We determine, with PBE in GPAW 26.7.0, the biaxial strain in its plane at which ZrPtSe3S (single layer) attains a mean nearest-neighbour distance of 2.5386 Å to within 0.0007 Å. The accessible settings are restricted to -1.5, -0.75, 0, +0.75 and +1.5 %.

The first run, at 0 %, gives 2.5319 Å.

The current value is too low, and stretching a crystal usually moves its atoms apart. The search therefore moves to +1.5 %, with 2.5388 Å.

This meets the target of 2.5386 Å within tolerance, ending the search after two runs.

Interpolated, the setting for exactly 2.5386 Å is about +1.457 %.